### Finding the pressure that gives Ge2C3 (R3m) a target lattice parameter a

To find the pressure that brings the lattice parameter a of Ge2C3 (R3m) to 2.812 Å (within 0.002 Å), I ran a series of GFN1-xTB calculations with tblite. The choice is limited to 0, 2, 4, 6 and 8 GPa, so any answer has to be one of those.

A first calculation at 0 GPa comes out at 2.840 Å.

At this point the result is too high. The physics helps here: pressure usually shortens the lattice parameters. So 4 GPa is the sensible next step, and it returns 2.820 Å.

A linear estimate from the last two runs says about 5.6 GPa. So the next run is at 6 GPa, the nearest available, giving 2.811 Å.

That meets the target within the tolerance, and the search ends here.